Reaching a wanted bulk modulus in Si (diamond) by adjusting the share of Si replaced by Ge

Our aim is to find the share of Si replaced by Ge at which Si (diamond) has a bulk modulus of 94.27 GPa, within 0.80 GPa. To this end we carry out a series of Tersoff calculations in LAMMPS. The only settings at which we can run the calculation are 0, 12.5, 50 and 75 %.

Starting at 0 %, we obtain 97.76 GPa. The first run was made at one end of the range of settings, and its value came out too high. Only settings on one side of it are left to try, so we turn next to 50 %, which gives 86.29 GPa. A linear estimate from the last two runs places the target near 15 %. The nearest setting we can use is 12.5 %, and there the calculation gives 94.78 GPa. Since this is within the tolerance of the target, the search ends at this point.